The volume per atom of YSc5N6 (C2/m) was to be brought to 11.9 Å³, within 0.1 Å³, by choice of the share of Sc replaced by Al. The runs used PET-MAD-S 1.6 in UPET. Only the settings 0, 20, 60, 80 and 100 % were available for the runs.

The first run, at 60 %, gave 10.9 Å³.

The result fell short of the target, but a single run gave no direction. A second run at 100 % gave 9.3 Å³.

A straight line through the last two runs reached the target at about 35 %. The nearest setting available, 20 %, gave 11.4 Å³.

From the last two runs, a linear estimate pointed to about 1 %. At 0 %, the nearest setting available, the result was 11.8 Å³.

With this the target was reached within the tolerance. The search took four runs in total.